# Looking through films that contain zirconium for a given ionisation energy

We look for an ionisation energy of 7.8 eV, to within 0.1 eV, among 8 films that contain zirconium, calculating the candidates one by one with PBE in GPAW.

The following table summarises what earlier calculations tell us about the band gap of each candidate.

| candidate | crystal structure | film | band gap (eV) |
|---|---|---|---|
| ZrHfC2(10-10) | R-3m | 3.8 Å | 0.39 |
| Zr3HfO8(010) | Immm | 10.4 Å | 2.55 |
| Zr2Ti2SO7(100) | – | 8 Å, S at the surface | 2.74 |
| ZrSiO4(110) | I4_1/amd | 9.4 Å | 4.17 |
| ZrTiPb2O6(010) | Amm2 | 8.0 Å | 2.54 |
| ZrHfSeO3(010) | – | 10 Å, Se at the surface | 1.92 |
| ZrO2(100) | P4_2/nmc | 9.0 Å | 2.88 |
| CaZrSb2(11-20) | R-3m | 4.2 Å | 0.87 |

Within films that contain zirconium, earlier results show the band gaps and ionisation energies mostly rising together, with a larger band gap usually meaning a higher ionisation energy. This is what guides our choice.

We start with ZrHfC2(10-10), which gives 3.6 eV.

Too low, so we move to a larger band gap and try ZrO2(100) (2.88 eV). Its result is 5.1 eV.

To bring the result up, we choose ZrSiO4(110), whose band gap is larger at 4.17 eV. The calculation gives 7.8 eV.

So this is the crystal in question, and no further candidates need to be checked.